At which biaxial strain in the (0001) plane does the mean nearest-neighbour distance of SiC (P6_3mc) reach 1.8860 Å, within 0.0020 Å? I ran MACE-MPA-0 calculations in MACE 0.3.16 to find out. The runs are limited to the following settings: -2, -1, 0, +1 and +2 %.

Run 1 at 0 % comes out at 1.8996 Å.

Stretching a crystal usually moves its atoms apart. Given that the value is too high, −1 % is the sensible next setting, and it gives 1.8855 Å.

Good enough. The search ends here, after two runs in total.